Search for a target Debye temperature among crystals that contain selenium

Which of 11 crystals that contain selenium has a Debye temperature of 184.87 K, within 9.00 K? The Debye temperature is calculated with PBEsol in VASP, one candidate at a time. The following table lists the mean atomic mass of each candidate, which is already available.

| candidate | structure | mean atomic mass (u) |
|---|---|---|
| Zn4TeSeS2 | Pm | 66.53 |
| Zn2Cd3Hg3Se8 | Cmm2 | 106.35 |
| Sc2GaInSe6 | R3 | 74.83 |
| Zn3CdTe3Se | Pmm2 | 96.29 |
| WSeO6 | P4mm | 44.85 |
| CaSe3C | R-3c | 57.80 |
| BaZrSeO2 | P4/mmm | 67.90 |
| Cd3Se2S | P-3m1 | 87.87 |
| Na2Sb2TeSe3 | Pm | 81.75 |
| Sr3MgSe4 | Pm-3m | 75.38 |
| Li2Se | antifluorite | 30.95 |

For crystals that contain selenium, earlier results indicate that the Debye temperature is mostly lower where the mean atomic mass is higher. The choice of candidates follows this. The search begins with Zn4TeSeS2. Its Debye temperature is 287.06 K. This lies above the target. With its higher mean atomic mass of 96.29 u, Zn3CdTe3Se is calculated next and gives 213.67 K. This is too high, so a crystal with a higher mean atomic mass is next: Zn2Cd3Hg3Se8, with a mean atomic mass of 106.35 u. It gives 179.96 K. This crystal meets the target of 184.87 K within the tolerance, and the search stops.